The aim is to find, among 11 crystals that contain tantalum, a crystal whose formation energy is −0.66 eV/atom to within 0.03 eV/atom. Candidates were calculated one after another using PBE+D3(BJ) in VASP.

The mean nearest-neighbour distance of each candidate is known from earlier calculations and is listed in the table below.

```json
[
  {"candidate": "Ta2SnSe6", "structure": "C2/m", "mean nearest-neighbour distance (Å)": 2.6363},
  {"candidate": "Ta2ReMoTe4S4", "structure": "Pm", "mean nearest-neighbour distance (Å)": 2.5152},
  {"candidate": "TaReW2Se8", "structure": "P-6m2", "mean nearest-neighbour distance (Å)": 2.5448},
  {"candidate": "ZrTaS4", "structure": "P2/m", "mean nearest-neighbour distance (Å)": 2.4829},
  {"candidate": "ZrHfTaVTe8", "structure": "P2/m", "mean nearest-neighbour distance (Å)": 2.7994},
  {"candidate": "HfTaSn2S8", "structure": "P2/m", "mean nearest-neighbour distance (Å)": 2.5108},
  {"candidate": "Ti3TaTe8", "structure": "P-3m1", "mean nearest-neighbour distance (Å)": 2.7571},
  {"candidate": "HfTaSe2S2", "structure": "Pm", "mean nearest-neighbour distance (Å)": 2.5255},
  {"candidate": "TaNbS4", "structure": "P-6m2", "mean nearest-neighbour distance (Å)": 2.4664},
  {"candidate": "ZrTaNbPtS8", "structure": "P2/m", "mean nearest-neighbour distance (Å)": 2.4519},
  {"candidate": "ScTaSb2Cl2", "structure": "P2/m", "mean nearest-neighbour distance (Å)": 2.6358}
]
```

Earlier results for crystals that contain tantalum show that those with a larger mean nearest-neighbour distance mostly have a higher formation energy. This tendency guides the choice of the next candidate. Starting with ZrHfTaVTe8, the result is −0.56 eV/atom. As the result exceeds the target, the search moves to a smaller mean nearest-neighbour distance. The next candidate, Ti3TaTe8 (2.7571 Å), yields −0.60 eV/atom. The next candidate is ScTaSb2Cl2, selected for its smaller mean nearest-neighbour distance of 2.6358 Å, since the previous value was too high. Its result is −0.67 eV/atom. This is the crystal that was looked for, and the search concludes after three runs.